### Pressure needed for a chosen density in SiC (wurtzite)

This search finds the pressure for which the density of SiC (wurtzite) equals 3.43 g/cm³ within 0.01 g/cm³. Calculations: optB88-vdW, VASP. The search is limited to 0, 5, 10 and 20 GPa. Runs at other settings are not possible.

Starting at 0 GPa yields 3.17 g/cm³. The current value is too low, and pressure raises the density. We therefore try 10 GPa and get 3.31 g/cm³. From the last two runs, a straight line hits the target at roughly 18.6 GPa. At 20 GPa, the closest setting, the result is 3.43 g/cm³. This lies within the tolerance of the target. The search took three runs.